**Finding the strain along [1-100] under uniaxial stress that gives VN (WC type) a chosen volume per atom**

At which strain along [1-100] under uniaxial stress does the volume per atom of VN (WC type) reach 8.28 Å³, within 0.01 Å³? LDA calculations in CP2K 2026.2 answer this. Only 0, +1, +2 and +3 % are available as settings for the runs.

We begin with 0 %. The result is 8.18 Å³. The current result is too low. We use the fact that stretching a crystal usually gives it more volume and choose +2 % as the next setting. This run gives 8.28 Å³. With this run the target 8.28 Å³ is met within the tolerance. The search is complete after two runs.